The aim is to find the biaxial strain in the (100) plane at which Mg2PN3 (Cmc2_1) has a volume per atom of 10.861 Å³, to within 0.030 Å³. The runs use HSE06 in VASP. We can only run the calculations at -2.4, -1.2, 0, +1.2 and +2.4 %.

The search opens with a run at 0 %, which gives 10.701 Å³. So far the result is too low. We know that stretching a crystal usually gives it more volume, so the next run uses +2.4 %. It gives 11.056 Å³.

Following a straight line through the two latest results, the target should lie near +1.1 %. The run at +1.2 %, the nearest setting, gives 10.875 Å³. This meets the target of 10.861 Å³ within the tolerance. The search is complete.